The problem is to find the strain along [001] under uniaxial stress at which the volume per atom of Al4Co2RhRu (Pmm2) reaches 12.706 Å³, within 0.005 Å³. Calculations with MACE-MPA-0 in MACE are used to answer it. The admissible settings for a run are 0, +0.5, +1 and +1.5 %. No other values can be treated.

The calculation at 0 %, our starting point, gives 12.635 Å³.

As the value found so far is too low and stretching a crystal usually gives it more volume, the search continues with +1 %. The result at this setting is 12.703 Å³.

This value is close enough to 12.706 Å³, and the search is complete after two runs.